Target volume per atom of Zn5CoO6 (P3m1): scan in biaxial strain in the (0001) plane

Target: volume per atom of Zn5CoO6 (P3m1) equal to 11.774 Å³ (tolerance 0.009 Å³). Varied: biaxial strain in the (0001) plane. Method: rigid-ion Morse, LAMMPS 22 Jul 2025. The permitted settings are -1, 0, +1 and +2 %. No other values can be requested.

At -1 %, the first calculation yields 11.599 Å³. +1 % is chosen next. The value so far is too low, and stretching a crystal usually gives it more volume. The run with +1 % gives 11.745 Å³. The previous step was too small. Going further, to +2 %, gives 11.772 Å³. This is within the tolerance, and the search ends.

Each run is given below, in the sequence in which it was carried out.

| strain (%) | volume per atom (Å³) |
|---|---|
| -1 | 11.599 |
| 1 | 11.745 |
| 2 | 11.772 |